Calculations with PBEsol in Quantum ESPRESSO 7.5 seek the biaxial strain in the (0001) plane at which the volume per atom of FeNiPt (P3m1) equals 12.407 Å³, within 0.030 Å³. The possible settings are -2, -1, 0, +1 and +2 %. Values between them were not calculated.

At 0 %, the first result is 12.571 Å³. The last result was too high. In general, stretching a crystal usually gives it more volume. This led to -2 % as the next setting, with a result of 12.241 Å³. A straight line through the last two runs reaches the target at about -1.0 %. The nearest available setting is -1 %. It gives 12.406 Å³. With 12.406 Å³ at -1 %, the target is met. The search used three runs.